Calculations with LDA in SIESTA are used to identify the strain along [001] under uniaxial stress that brings the density of ZrWC2 (Pmm2) to 10.97 g/cm³, within 0.01 g/cm³. Results can be obtained at -3, -2, -1 and 0 %, and at no other settings.

At 0 %, the first run produces a value of 10.82 g/cm³. The result so far is too low. The relation that stretching a crystal usually lowers its density determines the side on which the search continues, and the calculation at -1 % yields 10.88 g/cm³. The last step went in the right direction but not far enough. The next run is therefore made at -3 %, further along, and gives 10.99 g/cm³. The target lies between the results at -3 % and -1 %. The next run is therefore made at -2 %, between these two settings, and gives 10.94 g/cm³. The target of 10.97 g/cm³ is bracketed by the results for -3 % and -2 %, which are neighbours among the available settings, and neither is within the tolerance. The setting -3 % comes nearest, with 10.99 g/cm³, and a straight-line interpolation suggests that the target corresponds to about -2.6 %.

The following table summarizes all runs in the order in which they were performed.

<table>
<tr><th>strain (%)</th><th>density (g/cm³)</th></tr>
<tr><td>0</td><td>10.82</td></tr>
<tr><td>-1</td><td>10.88</td></tr>
<tr><td>-3</td><td>10.99</td></tr>
<tr><td>-2</td><td>10.94</td></tr>
</table>